### The volume per atom of Cd3Te2Se (C2) as a function of the biaxial strain in the (001) plane

We want to find the biaxial strain in the (001) plane at which the volume per atom of Cd3Te2Se (C2) reaches 29.094 Å³, within 0.070 Å³. To answer this, we run PET-OMAD-S calculations in UPET 0.3.1. Calculations can be run only at the settings -1.5, 0, +1.5 and +3 %.

We begin at 0 %, which gives 28.513 Å³. The result is too low. Physics helps with the next choice here: stretching a crystal usually gives it more volume. Following this, we move to +1.5 %, which gives 28.903 Å³. We moved in the right direction but did not go far enough. The next run is at +3 %, further on, and gives 29.249 Å³. Between +1.5 % and +3 % there is no further setting to try, and the target of 29.094 Å³ sits between their results without either one being close enough. We therefore report +3 %, whose result of 29.249 Å³ is the closer one. If the value changed linearly between the two, the target would be reached at about +2.3 %.